# Target band gap within films that contain yttrium

Among 12 films that contain yttrium, one with a band gap of 4.25 eV, within 0.10 eV, is sought. Each candidate gets its own PBEsol calculation in Quantum ESPRESSO.

Known mean nearest-neighbour distance of the candidates, taken from earlier calculations:

| candidate | crystal structure | film | mean nearest-neighbour distance (Å) |
|---|---|---|---|
| YScN2(010) | C2/m | 6.6 Å | 2.116 |
| YVO4(001) | I4_1/a | 8.3 Å | 1.808 |
| YSc(11-20) | WC type | 6.9 Å | 3.218 |
| YScO3(010) | P2_1/m | 3.7 Å | 2.038 |
| Y2Si2O7(110) | C2/m | 10.7 Å | 1.738 |
| Y2ScInN4(11-20) | R3m | 6.7 Å | 2.157 |
| YScIn2N4(010) | Cm | 5.0 Å | 2.126 |
| YMgTl(10-10) | P-62m | 12.9 Å | 2.979 |
| Y2Sc3N5(100) | C2/m | 9.5 Å | 2.135 |
| YMnO3(100) | Pnma | 11.2 Å | 1.973 |
| Y2O3(0001) | R-3c | 5.0 Å | 2.095 |
| Y3CuAu(100) | – | 8 Å, Cu at the surface | 2.818 |

Among films that contain yttrium, a larger mean nearest-neighbour distance has mostly gone with a smaller band gap in earlier results, so that guides which candidate to try.

1. Starting with YVO4(001): 2.79 eV.
2. To raise the result, the next crystal has a smaller mean nearest-neighbour distance: Y2Si2O7(110), at 1.738 Å. Its calculation gives 4.28 eV.

This is the crystal sought, and the search ends.